Search across crystals of space group F-43m for a given net spin moment per atom

This workflow searches 13 crystals of space group F-43m for a net spin moment per atom of 0.66 μB, accepting results within 0.04 μB. Each candidate is calculated in turn with PBEsol in GPAW.

Each candidate's mean nearest-neighbour distance has already been calculated. The values are summarised in the table below.

```
candidate   mean nearest-neighbour distance (Å)
Co5C8                                      1.78
Mn2PtMo                                    2.61
MnInNiAu                                   2.71
Cr4AlCuSe8                                 2.42
CoNi2Pd                                    2.48
MnIn4FeO8                                  2.08
KNaVF6                                     2.02
VMnCr4O8                                   1.98
MnFeCoSn                                   2.55
CoNi2Cu                                    2.41
BaFePbBiO6                                 2.12
NbFeCoSi                                   2.52
Cr4AlCuS8                                  2.29
```

In earlier results for crystals of space group F-43m, crystals whose mean nearest-neighbour distance is larger mostly have a net spin moment per atom that is larger as well. This trend steers the search.

First, BaFePbBiO6 is calculated, giving 0.30 μB. As the value falls short of the target, a crystal with a larger mean nearest-neighbour distance is chosen next. This is CoNi2Cu, at 2.41 Å, and the result is 0.65 μB. With this result inside the tolerance, the crystal sought has been found.